To find the strain along [001] under uniaxial stress at which MgSe (rock salt) attains a maximum zone-centre phonon frequency without LO shift of 204.8 cm⁻¹, within 1.0 cm⁻¹, we performed a series of LDA calculations with the unnamed code. Since runs are possible only at 0, +1.2, +2.4 and +3.6 %, the answer is restricted to these values.

An initial calculation at 0 % yields 196.5 cm⁻¹.

With the first run at the edge of the range giving too low a value, the search could continue in one direction only, and the run at +2.4 % then gave 207.7 cm⁻¹.

As the target is bracketed by 0 % and +2.4 %, we next calculated at +1.2 %, which lies between them, and found 202.3 cm⁻¹.

Between the neighbouring settings +1.2 % and +2.4 % the result passes the target of 204.8 cm⁻¹, yet neither setting gives a value within the tolerance, so the search concluded without a match. The nearer result belongs to +1.2 % (202.3 cm⁻¹), and interpolating linearly suggests the target would be met at about +1.8 %.